Calculations with PBE+D3(BJ) in GPAW 26.7.0 show at which number of layers the ionisation energy of WSe2 (P6_3/mmc) comes to 4.936 eV, within 0.010 eV. We can compute results at 1, 2, 3 and 4 layers, and at no other setting.

A first run at 3 layers gives 4.834 eV. The result falls short of the target. We need a second point to find the direction. At 2 layers we get 4.932 eV. The result lies within the tolerance. No further runs are needed.